Finding the strain along [0001] under uniaxial stress that gives Mn3CrGe4 (R3) the desired volume per atom

The aim here is to find the strain along [0001] under uniaxial stress at which the volume per atom of Mn3CrGe4 (R3) reaches 13.69 Å³ within 0.01 Å³, using PET-OMat-S calculations in UPET. Runs are available at -3.6, -2.4, -1.2 and 0 % and at no other settings, which means the setting in question can only be one of these.

The first run, at −1.2 %, gives 13.78 Å³.

It is known that stretching a crystal usually gives it more volume. With the current value too high, this pointed the search toward −3.6 %, and the run there gave 13.61 Å³.

A straight line through the last two runs reaches the target at about −2.5 %, so the nearest available setting, −2.4 %, is taken next and gives 13.69 Å³.

This lies within the tolerance, so the search ends here after three runs.